The band gap of 15 crystals of space group I4/mmm that contain oxygen is calculated one candidate after another with PBE in GPAW 26.7.0, until one is within 0.10 eV of 2.40 eV. All structures used here had previously been relaxed with PBEsol. For all candidates the mean atomic mass is known in advance. The values are:

\begin{tabular}{lr}
\hline
candidate & mean atomic mass (u) \\
\hline
Sr2SnO4 & 51 \\
Sr2Mg3As2O2 & 48 \\
Bi2SO2 & 96 \\
Nb2O5 & 38 \\
Ce2SbO2 & 87 \\
Zr2TiN2O & 46 \\
Na4I2O & 52 \\
HfTiTa2O8 & 60 \\
Ba2CuWO6 & 62 \\
Bi2TeO2 & 116 \\
Mg2ZnO3 & 27 \\
NaCuO & 34 \\
KCuO & 40 \\
InCd2SbO2 & 82 \\
Hf2TiO6 & 56 \\
\hline
\end{tabular}

The choice was guided by earlier results for crystals of space group I4/mmm that contain oxygen, in which a higher mean atomic mass mostly comes with a smaller band gap.

The first calculation is for Zr2TiN2O and gives 0.00 eV. Since the value is too low, the next candidate should have a lower mean atomic mass. NaCuO (34 u) is chosen and gives 1.33 eV. The value is below the target, and Mg2ZnO3, with a lower mean atomic mass of 27 u, is tried next. It gives 2.45 eV. This is the crystal being searched for, and the search ends after three runs.